Searching crystals of space group P-4m2 for a target heat capacity at 300 K

We search 13 crystals of space group P-4m2 for a heat capacity at 300 K of 20.61 J/(K·mol of atoms), within 0.20 J/(K·mol of atoms), calculating one candidate at a time with PET-OMAD-S in UPET 0.3.1. The table lists the volume per atom of every candidate, taken from earlier calculations.

\begin{tabular}{lr}
\hline
candidate & volume per atom (Å³) \\
\hline
Nb2FeRuSb2 & 18.09 \\
Al3InSb4 & 30.39 \\
Cd3HgS4 & 24.88 \\
ScInN2 & 14.84 \\
Ga2PN & 15.35 \\
GaIn3P4 & 24.02 \\
YGaN2 & 14.43 \\
AlGa2InAs4 & 24.10 \\
Ga3InP4 & 21.36 \\
Ga2AsP & 21.37 \\
ZnCdSe2 & 25.13 \\
AlBAs2 & 18.04 \\
GaAlP2 & 20.29 \\
\hline
\end{tabular}

The choice of candidate follows a pattern seen earlier for crystals of space group P-4m2. Where the volume per atom is larger, the heat capacity at 300 K is mostly higher as well. For Ga3InP4, calculated first, the result is 22.25 J/(K·mol of atoms). This is too high, so a crystal with a smaller volume per atom is next: Ga2PN, with 15.35 Å³. It gives 20.64 J/(K·mol of atoms). This crystal is therefore the one sought, and the search ends after two runs.